To find the biaxial strain in the (0001) plane that brings the mean nearest-neighbour distance of AlIn3As3P (R3m) to 2.5176 Å, within a tolerance of 0.0010 Å, a sequence of LDA calculations was run with VASP 6.6.1. Only the settings -0.75, 0, +0.75 and +1.5 % are accessible to the calculations, which restricts the comparison to these points.

The opening run is made at 0 % and returns 2.5152 Å. The result so far was too low, and since stretching a crystal usually moves its atoms apart, the next run used +0.75 %, which gave 2.5217 Å. The target of 2.5176 Å falls between the results for 0 % and +0.75 %, two neighbouring settings, and since neither is within the tolerance, the search concluded without a match. The closest result is that of 0 %, at 2.5152 Å, while a straight line between the two points meets the target at about +0.28 %.